# A crystal with a chosen surface energy among films that contain tin

This entry searches 13 films that contain tin for a surface energy of 1.3 J/m² within 0.1 J/m², calculating one candidate at a time by MACE-MPA-0 in MACE. From earlier calculations, the candidates have the mean nearest-neighbour distances shown here.

```
candidate          crystal structure    film  mean nearest-neighbour distance (Å)
InNiAuSn(11-20)                 P3m1   4.2 Å                                2.569
InPtSn(010)                     Pmmn   6.8 Å                                2.762
SnSiO4(010)                     Cmmm  12.9 Å                                1.867
RhSn(001)                      P2_13   5.1 Å                                2.662
Sr2TiSnO6(100)                  I4/m   5.6 Å                                2.023
Ni3Sn(100)                      Pmmn   8.5 Å                                2.573
SnPb4Te3S2(11-20)               R-3m   8.8 Å                                2.888
AgSnTeSe(11-20)                  R3m   6.3 Å                                2.764
SrCaSn(010)                     Pnma   5.1 Å                                3.224
SnO2(001)                       Pa-3  10.2 Å                                2.052
ZnSnO3(001)                     C2/m  12.0 Å                                1.977
Y2GaSn2As(010)                  Amm2   6.6 Å                                2.983
SnSe(110)                  rock salt  12.6 Å                                2.815
```

In earlier results for films that contain tin, crystals with a larger mean nearest-neighbour distance mostly had a lower surface energy. I rely on this when picking the next candidate.

InPtSn(010) comes first and gives 0.7 J/m². Too low. I therefore pick SnO2(001), whose mean nearest-neighbour distance is smaller at 2.052 Å, and obtain 1.4 J/m². This crystal meets the target of 1.3 J/m², so the search ends here.